Screening films with (001) faces for a target ionisation energy

Among 10 films with (001) faces, the task is to find a crystal whose ionisation energy is 6.660 eV to within 0.080 eV. The ionisation energy is calculated with LDA, in SIESTA 5.4.2, candidate by candidate. All structures were relaxed with PBEsol before these calculations.

Below is the band gap of each candidate, taken from earlier calculations.

| candidate | crystal structure | film | band gap (eV) |
|---|---|---|---|
| Al4SiO8(001) | C2/m | 22.1 Å | 2.536 |
| ZrTiO4(001) | C2/m | 14.4 Å | 2.516 |
| MgGeO3(001) | C2/m | 12.5 Å | 2.348 |
| AlPO4(001) | P2_1 | 13.4 Å | 4.575 |
| BaTiAg2Se4(001) | I222 | 8.4 Å | 1.082 |
| WPbS4(001) | I4_1/a | 3.9 Å | 0.976 |
| Ba2ZnO3(001) | C2/c | 18.7 Å | 2.514 |
| Ag2CO3(001) | P2_1/m | 14.8 Å | 0.794 |
| MgTa2O6(001) | P4_2/mnm | 4.6 Å | 1.476 |
| MgSiO3(001) | C2/m | 5.5 Å | 2.761 |

Earlier results suggest that, within films with (001) faces, the ionisation energy is mostly higher where the band gap is larger. This informs the next choice. A first calculation, for Ba2ZnO3(001), gives 3.798 eV. Too low, so the search moves to a larger band gap and takes AlPO4(001), with 4.575 eV. The result is 8.055 eV. The last result is too high, so a crystal with a smaller band gap comes next: MgSiO3(001), at 2.761 eV. It gives 6.696 eV. Close enough to 6.660 eV, so this crystal is the one looked for.